# Finding the pressure that gives TaNb2AsO10 (Pm) the wanted lattice parameter c

Our question is this: which pressure brings the lattice parameter c of TaNb2AsO10 (Pm) to 12.5210 Å, to within 0.0100 Å? To find out, we run calculations with PET-MAD-S 1.6 in UPET. One practical point before we go on: calculations can be done only at 0, 4, 8, 12 and 16 GPa.

For a start, we try 0 GPa, which gives 12.6074 Å. The value so far is too high. Since pressure usually shortens the lattice parameters, the next run uses 8 GPa, and it gives 12.5180 Å. This falls within the tolerance, so the search is finished.